Using PBEsol in VASP 6.6.1, we calculate the electron affinity of 13 single layers that contain sulfur one by one until one reaches 5.918 eV within 0.100 eV. The structures come from a prior relaxation with PBE.

Each candidate already has a calculated band gap, shown in the table.

```json
[
  {"candidate": "NbMoS4", "band gap (eV)": 0.0},
  {"candidate": "Ge4SeS3", "band gap (eV)": 1.4},
  {"candidate": "Hf2Se3S", "band gap (eV)": 0.7},
  {"candidate": "WMoSe2S2", "band gap (eV)": 1.5},
  {"candidate": "Sn4TeSeS2", "band gap (eV)": 0.6},
  {"candidate": "Si4SeS7", "band gap (eV)": 3.1},
  {"candidate": "Sn2Se3S", "band gap (eV)": 0.8},
  {"candidate": "GeS", "band gap (eV)": 1.6},
  {"candidate": "Sn2Pb2SO3", "band gap (eV)": 1.8},
  {"candidate": "WMoS4", "band gap (eV)": 1.7},
  {"candidate": "HfSn2SeS5", "band gap (eV)": 0.5},
  {"candidate": "PbSnS2", "band gap (eV)": 1.2},
  {"candidate": "ZrSn3S8", "band gap (eV)": 0.7}
]
```

Among single layers that contain sulfur, a larger band gap mostly goes with a smaller electron affinity, according to earlier results. The search uses this to pick the next candidate. For Hf2Se3S, the first candidate, we obtain an electron affinity of 5.051 eV. The value falls short, so we move to NbMoS4, with a smaller band gap of 0.0 eV. It returns 5.886 eV. The search therefore ends with this crystal after two runs.